Searching films with (100) faces for a target ionisation energy

We seek a crystal among 11 films with (100) faces with an ionisation energy of 5.250 eV, within 0.070 eV. The ionisation energy is computed for one candidate at a time. The calculations use PBEsol in Quantum ESPRESSO. From earlier calculations we have the following band gaps.

| candidate | crystal structure | film | band gap (eV) |
|---|---|---|---|
| Si3Ge2C(100) | I-4m2 | 7.3 Å, H-capped | 0.359 |
| AlIn2As3(100) | I-4m2 | 6.3 Å | 0.234 |
| BaTa2O6(100) | Pbam | 12.2 Å | 2.708 |
| BiSbSe3(100) | Pnma | 17.4 Å | 0.928 |
| MgZnO2(100) | Pmn2_1 | 9.8 Å | 2.115 |
| CsSrBr3(100) | Pnma | 8.4 Å | 4.213 |
| GaIn4As4P(100) | I-4m2 | 6.3 Å | 0.248 |
| Te5Se(100) | C2 | 17.6 Å | 0.406 |
| Si3Sn(100) | P2/m | 22.8 Å, H-capped | 0.182 |
| Ga3AsP2(100) | Imm2 | 5.8 Å | 0.256 |
| SrCu2S2(100) | I4/mmm | 11.2 Å | 0.329 |

For films with (100) faces, band gaps and ionisation energies mostly rise together in earlier results. So a larger band gap points to a higher ionisation energy. The choice follows this rule.

We start with BaTa2O6(100). The result is 5.888 eV.

This is too high. So a crystal with a smaller band gap comes next. That is MgZnO2(100), with a band gap of 2.115 eV. It gives 5.773 eV.

The result lies above the target. So we move to a smaller band gap. BiSbSe3(100), with 0.928 eV, gives 5.261 eV.

This matches the target of 5.250 eV. The crystal sought is found after three runs.